A Debye temperature of 227 K, within 20 K, is to be found among 9 crystals of three elements. Calculations with PBEsol in VASP 6.6.1 are carried out for one candidate at a time.

For all candidates the mean atomic mass is known in advance. The values are given in the following table.

```
candidate  structure  mean atomic mass (u)
TaNbB2        P4/mmm                  73.9
MgHgSe2       P6_3mc                  95.7
Cd4Te3S           Cm                 108.1
Ge5SnC6         P31m                  46.2
CaZnO2          C2/m                  34.4
TaNbN           P3m1                  96.0
In2HgSe4         I-4                 106.6
Cr3GaO         Pm-3m                  48.3
HfTiH4        P4/mmm                  38.4
```

For crystals of three elements, a higher mean atomic mass has mostly been found to go with a lower Debye temperature in earlier results, and the choice of the next candidate is guided accordingly.

1. For the first candidate, Cd4Te3S, the calculation gives 167 K.
2. A crystal with a lower mean atomic mass is needed because the last value is too low. The choice falls on TaNbN (mean atomic mass 96.0 u), which gives 463 K.
3. From a straight line through the two most recent results, a mean atomic mass of about 105.6 u is expected to meet the target. The next candidate is In2HgSe4, whose mean atomic mass of 106.6 u comes closest, and the result is 170 K.

For a target of 227 K, the results and the rule of the search point to a mean atomic mass between 96.0 u and 106.6 u. None of the candidates not yet computed has a mean atomic mass in this range, and the search was therefore concluded after three runs. The closest result was that of In2HgSe4, at 170 K.